**On the choice of share of Al replaced by Ti for a specified Poisson's ratio in AlN (rock salt)**

For AlN (rock salt), the share of Al replaced by Ti is sought at which the Poisson's ratio equals 0.163 within a tolerance of 0.002. The calculations use PET-OMAD-S in UPET. At settings other than 0, 25, 50, 75 and 100 %, no runs could be done.

The calculation at 50 % serves as a starting point and gives 0.187. As the value is too high and its dependence on the setting is not yet known, a second calculation is performed at 0 %. It yields 0.159. As the target is enclosed by the runs at 0 % and 50 %, the next setting is 25 %, between them. It gives 0.163. This lies within the tolerance, and the search ends after three runs.